We want to find the biaxial strain in the (10-10) plane at which ScTlS2 (P6_3/mmc) has a minimum direct gap of 1.83 eV, allowing a tolerance of 0.01 eV. The calculations use TPSS in VASP. The calculations are restricted to the following settings: -1.2, 0, +1.2 and +2.4 %.

At 0 %, the starting point, the result is 1.78 eV. This is too low, and a single run does not show which way to go. A second run at +1.2 % gives 1.83 eV. The result is close enough to the target of 1.83 eV, and the search stops after two runs.